## A crystal with a chosen density among crystals of space group P3m1 that contain tin

Which of 11 crystals of space group P3m1 that contain tin has a density of 6.0 g/cm³, within 0.1 g/cm³? The density is calculated for one candidate at a time with PBE in the unnamed code.

The table below gives the known mean atomic mass of every candidate.

<table>
<tr><th>candidate</th><th>mean atomic mass (u)</th></tr>
<tr><td>Hf3SnS4</td><td>97.80</td></tr>
<tr><td>Ge5Sn</td><td>80.31</td></tr>
<tr><td>Sn4AsSe</td><td>104.79</td></tr>
<tr><td>Hf3SnS8</td><td>75.89</td></tr>
<tr><td>Mg3Sn3N</td><td>63.29</td></tr>
<tr><td>Sn2TeO3</td><td>68.84</td></tr>
<tr><td>Sn2H3Br</td><td>53.39</td></tr>
<tr><td>Ge2SnTe3</td><td>107.80</td></tr>
<tr><td>Sn2PbO2</td><td>95.32</td></tr>
<tr><td>Ga2SnO2</td><td>58.03</td></tr>
<tr><td>Si2SnB3</td><td>34.55</td></tr>
</table>

Previous work on crystals of space group P3m1 that contain tin shows that their mean atomic masses and densities mostly increase together, which guides the selection.

For Si2SnB3, calculated first, the result is 3.9 g/cm³.

Since the value falls short of the target, Hf3SnS8 follows, with a higher mean atomic mass of 75.89 u. It yields 4.7 g/cm³.

To raise the result, we choose Hf3SnS4, whose mean atomic mass of 97.80 u is higher. The calculation gives 6.4 g/cm³.

A straight line through the last two results puts the target at a mean atomic mass of about 92.64 u. Of the remaining candidates, Sn2PbO2 comes nearest, with 95.32 u, and it gives 6.9 g/cm³.

The result for Sn2PbO2 moved away from the target, against the rule of thumb. So the mean atomic mass is not all that counts, and the search continues. To lower the result, we choose Ge5Sn, whose mean atomic mass of 80.31 u is lower. The calculation gives 6.0 g/cm³.

With a value this close to the target of 6.0 g/cm³, this crystal is the answer, found after five runs.